### Finding the biaxial strain in the (001) plane that gives SrSnO3 (I4/mcm) a chosen band gap

The question is this. At what biaxial strain in the (001) plane does the band gap of SrSnO3 (I4/mcm) reach 2.00 eV, within 0.05 eV? We answer it with r2SCAN calculations in VASP 6.6.1. Only a fixed set of settings is allowed: -3, -1.5, 0, +1.5 and +3 %.

Run one, at 0 %, returns 2.51 eV. That is too high. One run cannot show which way to go, so we try a second setting, at +3 %. It gives 1.98 eV. That is close enough to 2.00 eV. The search stops after two runs.